### Tuning the mean nearest-neighbour distance of CoNiW4 (R-3m) through the pressure

To find the pressure that brings the mean nearest-neighbour distance of CoNiW4 (R-3m) to 2.3632 Å within 0.0020 Å, a series of PBEsol calculations was run in the unnamed plane-wave code. Calculations are, however, available only at 0, 3, 6 and 9 GPa, so the answer must be drawn from these settings alone.

The calculation at 0 GPa returns 2.3918 Å. It is known that pressure usually brings the atoms closer together. As the result obtained so far is too high, the search moves accordingly to 3 GPa, where the value is 2.3773 Å. Taking the last two results to lie on a straight line gives an estimate of about 5.9 GPa, and the run is made at the nearest available setting, 6 GPa. It gives 2.3628 Å. This agrees with the target of 2.3632 Å to within the tolerance, and the search ends after three runs.